**Crystals that contain arsenic and their effective hole masses: finding a match**

We're looking among 11 crystals that contain arsenic for one with an effective hole mass of 0.146 mₑ, give or take 0.009 mₑ. Each candidate is calculated with r2SCAN+D4 in the unnamed plane-wave code, one after the other. From earlier calculations, we already know the minimum direct gap of each candidate:

| candidate | structure | minimum direct gap (eV) |
|---|---|---|
| Al5As2P3 | R3m | 2.74 |
| Al5Ga3As4P4 | Cm | 0.70 |
| AlGa2AsP2 | P3m1 | 1.81 |
| Al4SbAs2P | R3m | 1.26 |
| Ga2AgAsSe2 | I-4m2 | 0.40 |
| GaBAsN | P-6m2 | 0.30 |
| Al4GaAsP4 | R3m | 2.31 |
| Al5Ga3Sb4As4 | Cm | 0.40 |
| Al2GaSbAs2 | P3m1 | 0.44 |
| AlIn2AsP2 | P3m1 | 1.17 |
| GaIn2As2P | Cm | 0.64 |

Earlier results for crystals that contain arsenic show that those with a larger minimum direct gap mostly have a larger effective hole mass. That gives us a way to choose the next candidate.

So we try Al2GaSbAs2 first, and the effective hole mass is 0.198 mₑ.

Too high. We go to a smaller minimum direct gap and take GaBAsN, whose minimum direct gap is 0.30 eV. That gives 0.112 mₑ.

The result is below the target, so we pick a crystal with a larger minimum direct gap, namely Ga2AgAsSe2 at 0.40 eV, and get 0.151 mₑ.

That meets the target of 0.146 mₑ within the tolerance, so this crystal is the answer. The search took three runs.